Can one of 10 crystals that contain molybdenum reach an effective hole mass of 0.974 mₑ? A match within 0.030 mₑ counts. We test candidates one after another with rVV10, run in VASP 6.6.1.

For each candidate, the band gap comes from earlier calculations. They are listed here.

```
candidate  structure  band gap (eV)
WMoTeS3       P2_1/m            0.5
BaMoGeO6        P312            1.6
MoSe2       P6_3/mmc            0.8
MoTe2       P6_3/mmc            0.7
CrMo3O12          Pm            1.0
WMoO6         Pmn2_1            1.3
Mo2SeS3         P3m1            0.7
MoTeS             Cm            0.7
MoTeSe        P6_3mc            0.6
Mo2Te2SeS         Cm            0.5
```

The choice follows a trend seen in earlier results for crystals that contain molybdenum. In these crystals, the effective hole mass mostly rises with the band gap. A larger band gap usually means a larger effective hole mass.

1. We start with MoTe2. The result is 1.418 mₑ.
2. The result is above the target. We turn to a crystal with a smaller band gap: WMoTeS3, at 0.5 eV. Its result is 0.972 mₑ.

This crystal is the one that was sought, and the search stops.